**Finding the biaxial strain in the (001) plane at which PtS (P4_2/mmc) has a desired density**

This study addressed the biaxial strain in the (001) plane required for a density of 10.25 g/cm³ in PtS (P4_2/mmc), within 0.03 g/cm³. The density was calculated with PBE using GPAW. Only the settings -4.5, -3, -1.5 and 0 % were available for the calculations.

The first run, at 0 %, gave 9.87 g/cm³. The next step followed from the fact that stretching a crystal usually lowers its density. Given that the value so far was too low, -3 % was evaluated and produced 10.24 g/cm³. This value fell within the tolerance, so the search was concluded after two runs.